**Which biaxial strain in the (110) plane gives Sc3TiN4 (Pm-3m) the wanted in-plane stress**

Problem: at which biaxial strain in the (110) plane does the in-plane stress of Sc3TiN4 (Pm-3m) reach 3.74 GPa, within 0.70 GPa? I answer this with PBE calculations in VASP 6.6.1. I can only carry out calculations at -1.5, -0.75, +0.75 and +1.5 % and at no other setting.

At −0.75 % I obtain −3.80 GPa.

The result is too low. I know that more stretching needs more tensile stress, so the next setting is +0.75 %. It gives 3.60 GPa. That is close enough to the target of 3.74 GPa, and I stop.